Finding a match for a specified Young's modulus among crystals that contain palladium

We searched among 14 crystals that contain palladium for one with a Young's modulus of 137 GPa, within 6 GPa, calculating the Young's modulus with SevenNet-l3i5 in SevenNet 0.13.0 for one candidate at a time.

For each candidate, the formation energy obtained in earlier calculations is given in the table below.

| candidate | structure | formation energy (eV/atom) |
|---|---|---|
| Mg3Ni8Pd | P-4m2 | -0.185 |
| TiV3Pd4Si4 | Pm | -0.591 |
| PdPtTe4 | C2/m | -0.386 |
| PdPt3 | Cu3Au type | -0.028 |
| CoPd3 | Cu3Au type | 0.041 |
| FePd2Pt | Fmmm | -0.099 |
| Ni3Pd2PtSi2 | Pm | -0.510 |
| InAg2AuPd | R3m | -0.098 |
| Cu2PdPt | C2/m | -0.117 |
| Co5Pd | P-6m2 | 0.015 |
| AlGaCoPd | P4mm | -0.600 |
| Ta6AuPd | Pm-3 | -0.067 |
| MnFe2Ni5Pd4 | Pmm2 | -0.057 |
| Ni2Pd2SiGe3 | Pm | -0.407 |

For crystals that contain palladium, a higher formation energy has mostly been found alongside a higher Young's modulus in earlier results, which informed the order in which candidates were examined. The search started with PdPtTe4, whose Young's modulus comes out as 47 GPa. This is below the target, so we turned to a crystal with a higher formation energy, namely CoPd3 (0.041 eV/atom), which gives 183 GPa. A straight line through the last two results puts the target at a formation energy of about -0.103 eV/atom. Of those left, FePd2Pt comes nearest (-0.099 eV/atom), and it gives 138 GPa. For FePd2Pt, we obtain 138 GPa, which meets the target, so no further candidates were calculated beyond the three runs already made.